Sought here is the strain along [0001] under uniaxial stress at which CaLa2HfZn4 (R-3m) attains a density of 6.566 g/cm³, within 0.005 g/cm³, as calculated with MACE-MPA-0 in MACE. Runs are restricted to -1, 0, +1 and +2 %, and no intermediate settings can be computed.

With the first setting, 0 %, the value is 6.637 g/cm³. Because stretching a crystal usually lowers its density, a value that is too high calls for a move toward +1 %. The run there gives 6.601 g/cm³. Drawing a straight line through the last two results puts the target near +2.0 %, so the next run is at +2 %. It gives 6.567 g/cm³. That is close enough to 6.566 g/cm³, so the search stops after three runs.